We determine at what biaxial strain in the (001) plane the mean nearest-neighbour distance of Ga5As4P (I-4) comes to 2.4348 Å within a tolerance of 0.0010 Å. The calculations are carried out with PET-OMat-S in UPET 0.3.1. Within the present set of calculations, the setting can take only the values -1.5, -0.75, 0, +0.75 and +1.5 %, and values in between are not accessible.

At 0 %, the starting point of the search, the result is 2.4418 Å. As the current result is too high and stretching a crystal usually moves its atoms apart, the search continues on the side this indicates, with −1.5 %. That run gives 2.4281 Å.

A linear estimate based on the two latest runs puts the target near −0.77 %. Running at −0.75 %, the nearest available setting, we obtain 2.4350 Å. The result therefore agrees with the target of 2.4348 Å within the tolerance, and no further runs are needed.